The question addressed here is at which biaxial strain in the (0001) plane the strain normal to the plane of Y2Ge2Te5 (P-3m1) reaches -2.3 %, within 0.2 %, and calculations with Quantum ESPRESSO at the rev-vdW-DF2 level are used to answer it. Because runs can be performed only at -3, -1.5, +1.5 and +3 %, the discussion that follows is confined to these settings.

A calculation at -3 % provides the starting value of 2.1 %. The result so far was too high, and since a crystal that is stretched in a plane usually gets thinner across it, the next run used +1.5 %, which gave -1.0 %. The last two results, joined by a straight line, point to a setting of about +3.4 %. The nearest one, +3 %, gives -2.3 %. This lies within the tolerance, and the search ended there.

The runs described above are collected in the following table in the order in which they were carried out.

| strain (%) | normal strain (%) |
|---|---|
| -3 | 2.1 |
| 1.5 | -1.0 |
| 3 | -2.3 |